We search 13 crystals that contain zinc for a band gap of 0.886 eV, within 0.100 eV, running PBEsol in GPAW for one candidate at a time.

Below, each candidate appears with its mean atomic mass, which is already known.

```
candidate     structure  mean atomic mass (u)
ZnCoF4             Cmmm                  33.4
Zn6CdHgS8          P3m1                  60.1
RbZn2AsSe         I-4m2                  74.0
Ca2ZnN2          I4/mmm                  34.7
Zn3Sb2S2Cl8        C2/m                  52.5
ZnCu2O4        I4_1/amd                  36.6
Zn2PI              P3m1                  72.2
ZnSiO3             R-3c                  28.3
Zn4Ag2AuPt         Pmmm                 108.7
Zn3Al2Si3N8          Pm                  27.9
ZnCd4Se4S            Cm                  86.3
MnZn3        Cu3Au type                  62.8
Cu2ZnSnSe4          I-4                  78.4
```

The choice is guided by earlier results for crystals that contain zinc, where a higher mean atomic mass mostly went along with a smaller band gap.

1. First up is Zn3Sb2S2Cl8, which gives 2.530 eV.
2. The last value is too high. A higher mean atomic mass points to Zn4Ag2AuPt, at 108.7 u, which gives 0.000 eV.
3. The linear estimate from the last two results points to a mean atomic mass near 89.0 u. The nearest remaining crystal is ZnCd4Se4S (86.3 u), which gives 0.596 eV.
4. A linear estimate based on the last two results gives a mean atomic mass of about 75.4 u. The closest remaining candidate, RbZn2AsSe with 74.0 u, gives 0.000 eV.
5. The result for RbZn2AsSe moved away from the target, against the rule of thumb, so the mean atomic mass is not all that counts. The search goes on. Because the result is too low, Zn6CdHgS8 is calculated next. Its mean atomic mass of 60.1 u is lower, and it yields 0.836 eV.

With 0.836 eV, Zn6CdHgS8 is close enough to 0.886 eV, and the search ends after five runs.